Finding the strain along [100] under uniaxial stress at which BaPb3O4 (I4mm) reaches a set minimum direct gap

Which strain along [100] under uniaxial stress brings the minimum direct gap of BaPb3O4 (I4mm) to 1.98 eV, within 0.01 eV? Calculations with PBEsol, done in the unnamed plane-wave code, settle this. The choice of setting is limited to -0.75, 0, +0.75 and +1.5 %.

First run at 0 %. Result: 2.05 eV. Too high. With one run, the way to go is unclear. The second run, at +0.75 %, gives 1.98 eV. This is close enough. The search stops.